**Tuning the density of Ti3VSi8 (C222) through the biaxial strain in the (001) plane**

This search looks for the biaxial strain in the (001) plane that gives Ti3VSi8 (C222) a density of 4.41 g/cm³, within 0.01 g/cm³. Each run is a calculation with PBEsol in VASP 6.6.1. The calculations could be run only at -2, -1, 0, +1 and +2 %.

The search begins at 0 %, which gives 4.32 g/cm³. So far the value is too low. Physics tells us that stretching a crystal usually lowers its density. That points the search toward -2 %. The run there gives 4.46 g/cm³.

By a linear estimate, the target lies near -1.3 %. The next run uses the closest setting, -1 %. It returns 4.39 g/cm³. Here the search comes up empty. The target of 4.41 g/cm³ falls between the results of the neighbouring settings -2 % and -1 %. Neither one is close enough. -1 % comes nearest, with 4.39 g/cm³. Interpolating in a straight line suggests the target would be reached at about -1.3 %.